### Exercise: setting the shortest interatomic distance of InAs (zinc blende) by changing the isotropic strain

In this exercise, we look for the isotropic strain at which InAs (zinc blende) has a shortest interatomic distance of 2.624 Å, to within 0.005 Å. The calculations use LDA in the unnamed plane-wave code. Keep in mind that runs exist for -3, -2.5, -2, -1.5, -0.5, 0, +0.5, +1, +1.5, +2.5 and +3 % only.

Our first run is at 0 %. The result is 2.610 Å. We move to +2.5 %, since the value so far is too low and stretching the lattice lengthens the bonds. This run gives 2.675 Å. A straight line through the last two runs reaches the target at about +0.54 %. The nearest available setting is +0.5 %, which gives 2.622 Å. We are within the tolerance now, so the search stops here after three runs.

The table below lists all the runs described above, in the order in which they were made.

\begin{tabular}{lr}
\hline
strain (\%) & shortest distance (Å) \\
\hline
0 & 2.610 \\
2.5 & 2.675 \\
0.5 & 2.622 \\
\hline
\end{tabular}